To find which of 9 crystals of three elements has a refractive index within 0.1 of 3.1, I calculated the candidates in turn with PBE+D3(BJ), using the unnamed plane-wave code.

Earlier calculations give the minimum direct gap for each candidate, as follows:

```
candidate  structure  minimum direct gap (eV)
CaCdBr4         P2/m                     3.02
ZrHf2S6        P-3m1                     1.44
AlCuS2          R-3m                     2.04
WMo3Se8        P-6m2                     1.37
AlCuSe2         R-3m                     1.73
GeSiC2         P-6m2                     1.54
CdH2O2         P-3m1                     2.06
SiSeS           P3m1                     1.45
Sc2H3Br3         R32                     2.09
```

Earlier results for crystals of three elements show that those with a larger minimum direct gap mostly have a lower refractive index, so I used that to guide my choice.

I started with AlCuS2, whose refractive index came out at 2.6.

As the last result was too low, the search moved to a smaller minimum direct gap and took GeSiC2 (1.54 eV), giving 3.0.

So this one fits, and I did not need to look further.